# Screening crystals that contain zinc for a target band gap

Which of 9 crystals that contain zinc has a band gap of 5.27 eV, within 0.10 eV? Candidates are calculated one at a time with PBE0+SOC in the unnamed plane-wave code.

Each candidate's mean nearest-neighbour distance, as obtained in earlier calculations, is given here.

| candidate | structure | mean nearest-neighbour distance (Å) |
|---|---|---|
| Mg2Zn3SeS4 | I-4m2 | 2.3968 |
| HfTiZn2O6 | R3 | 1.9558 |
| Zn3Hg2SeS4 | I-4m2 | 2.4281 |
| ZrTiZn2O6 | R3 | 1.9558 |
| TiZn2GeO6 | R3 | 1.8924 |
| TiZn2PbO6 | R3 | 1.9598 |
| TiZn2SnO6 | R3 | 1.9512 |
| Zn3Cd2SeS4 | I-4m2 | 2.4265 |
| Zn3Be2SeS4 | I-4m2 | 2.2512 |

For crystals that contain zinc, the band gap is mostly smaller where the mean nearest-neighbour distance is larger, according to earlier results. The next candidate is chosen on this basis. The first candidate is Zn3Be2SeS4, with a band gap of 4.50 eV. To raise the result, TiZn2PbO6 is tried, with a smaller mean nearest-neighbour distance of 1.9598 Å. It gives 4.16 eV. TiZn2PbO6 runs against the heuristic: its result lies further from the target. Other factors than mean nearest-neighbour distance matter, so the search continues. Since the value is too low, the next candidate is TiZn2GeO6, whose mean nearest-neighbour distance is smaller (1.8924 Å). Result: 5.20 eV. The crystal therefore meets the target 5.27 eV, which completes the search.